At which thickness of a film with (110) faces does the electron affinity of BeSiAs2 (I-42d) reach 4.847 eV, within 0.007 eV? Calculations with PBEsol in VASP 6.6.1 answer this. We can compute the crystal only at 3.8, 7.5, 11.3 and 15.1 Å.

Starting at 11.3 Å, we get 4.825 eV. That is too low, and one run does not show which way to go, so we try 7.5 Å. It gives 4.812 eV. The result moved away from the target, so we go the other way, to 15.1 Å, which returns 4.842 eV. That is within the tolerance, so the search stops here.